Which of 15 crystals that contain aluminium has a formation energy of -0.49 eV/atom, within 0.05 eV/atom? Candidates are calculated one by one, using PBEsol in Quantum ESPRESSO 7.5. Previous calculations provide the volume per atom for each candidate, as follows.

| candidate | structure | volume per atom (Å³) |
|---|---|---|
| AlGa4Sb5 | R3m | 28.6 |
| Ti2AlN | P6_3/mmc | 12.9 |
| Al3Ga2AsP4 | R3m | 20.8 |
| AlGa2In3Sb6 | P31m | 31.6 |
| AlCo | P2_13 | 11.7 |
| YAlInN3 | I4mm | 12.0 |
| AlGaIn2S6 | R3 | 19.6 |
| Al4Co | I4/m | 13.8 |
| Al4As3P | P-4m2 | 22.2 |
| Hf5Al2C3 | R-3m | 15.5 |
| AlCoNi6 | P4/mmm | 10.7 |
| BaAl2PbO6 | I-42m | 11.2 |
| Al4Sb2AsP | P-42m | 25.2 |
| Al2CoNi | Heusler | 11.5 |
| Al3B2As3P2 | R3m | 18.1 |

For crystals that contain aluminium, previous results indicate that the formation energy is mostly higher where the volume per atom is larger. The choice of the next candidate follows this trend.

The first calculation, for YAlInN3, yields -0.83 eV/atom. The value falls short of the target. We therefore moved to Hf5Al2C3, whose volume per atom is larger at 15.5 Å³, and obtained -0.81 eV/atom. Next comes AlGaIn2S6, chosen for its larger volume per atom of 19.6 Å³ because the last result was too low, and it yields -0.70 eV/atom. The last two results, joined by a straight line, point to a volume per atom of about 27.4 Å³. AlGa4Sb5, with 28.6 Å³, is the closest remaining candidate and gives -0.12 eV/atom. The straight line through the two latest results meets the target at a volume per atom of about 22.9 Å³. Among the remaining crystals Al4As3P, with 22.2 Å³, is closest, and its result is -0.47 eV/atom. This is the crystal sought, and the search ends after five runs.